Using G0W0@PBE in ABINIT, we calculate the minimum direct gap of 13 crystals that contain magnesium one at a time until one reaches 1.6 eV, within 0.1 eV. Structural relaxation had been carried out beforehand with PBEsol, and these structures were used without change. We start from the mean atomic mass of the candidates, which is known and listed here.

\begin{tabular}{lrr}
\hline
candidate & structure & mean atomic mass (u) \\
\hline
Mg2SeS & P-4m2 & 39.91 \\
Mg3Te2Se & P3m1 & 67.85 \\
MgAl2C2 & P-3m1 & 20.46 \\
CaMgAsI & Pmm2 & 66.55 \\
MgSe & zinc blende & 51.64 \\
LiMgP & half-Heusler & 20.74 \\
CaMgGe & half-Heusler & 45.67 \\
MgHF & half-Heusler & 14.77 \\
CaMg2BiAs & P3m1 & 74.52 \\
MgCd2Te2Se & P3m1 & 97.22 \\
Mg2ZnO3 & P-3m1 & 27.00 \\
Mg2Si & antifluorite & 25.56 \\
MgCdSeS & P3m1 & 61.94 \\
\hline
\end{tabular}

Within crystals that contain magnesium, earlier results link a higher mean atomic mass to a smaller minimum direct gap in most cases, which offers a guide for the search.

We begin with Mg2Si, for which the calculation gives 2.4 eV. Being above the target, this result leads us to Mg2SeS, which has a higher mean atomic mass of 39.91 u. The calculation returns 4.4 eV. The result for Mg2SeS moved away from the target, against the rule of thumb, so the mean atomic mass is evidently not all that matters. The search continues. Since the value is too high, we move to a crystal with a higher mean atomic mass, namely MgCd2Te2Se at 97.22 u. Its result is 1.6 eV. This crystal is therefore the one being looked for, and the search stops.